### Matching a target longitudinal speed of sound within crystals of space group P-3m1

We search 9 crystals of space group P-3m1 for a longitudinal speed of sound of 4.06 km/s, within 0.10 km/s, with one MACE-MPA-0 calculation in MACE per candidate.

Each candidate's mean atomic mass, already known, is listed in the table.

```
candidate   mean atomic mass (u)
Nb3CS2                      59.1
Ce2TiO6                     47.1
ScFeAu2O4                   69.8
TaVC                        81.3
Sn6SeS5                     79.3
BaSr2Ti3O9                  40.0
Ni4Bi3Sb                   122.9
ZrPb2O6                     66.8
HfMo2N3                     68.7
```

Previous results for crystals of space group P-3m1 link a higher mean atomic mass mostly to a lower longitudinal speed of sound, and the choice is based on this.

First, BaSr2Ti3O9 is calculated, giving 7.72 km/s.

Too high. The next candidate has a higher mean atomic mass: Sn6SeS5, at 79.3 u, gives 4.01 km/s.

This result is within tolerance of the target, so this is the crystal sought.